We ask at which biaxial strain in the (001) plane the mean nearest-neighbour distance of K2AuAs (Cmcm) reaches 2.9176 Å, within 0.0040 Å, and answer this with calculations using PBEsol in VASP 6.6.1. We restrict the runs to -2, -1, 0, +1 and +2 %, and no intermediate settings are computed.

At -1 %, the first calculation yields 2.9002 Å.

The search now has a value that is too low. Because stretching a crystal usually moves its atoms apart, it turns to 0 %, and this run produces 2.9190 Å.

With this result inside the tolerance, the search concludes.

Interpolating between the runs, we expect exactly 2.9176 Å at about -0.07 %.